At which share of Si replaced by Ge does the formation energy of ZrPtSi2 (Pmma) reach −0.6470 eV/atom, within 0.0050 eV/atom? I answered this with LDA calculations in VASP. The only settings available for runs are 0, 25, 50, 75 and 100 %.

First run: 75 %, result −0.6693 eV/atom.

Since the result is too low and I could not yet tell which way to move, I tried 25 %: −0.7173 eV/atom.

A straight line through the last two runs reaches the target at about 98 %. The nearest setting available is 100 %, which gives −0.6437 eV/atom.

That is within the tolerance, so the search ends here.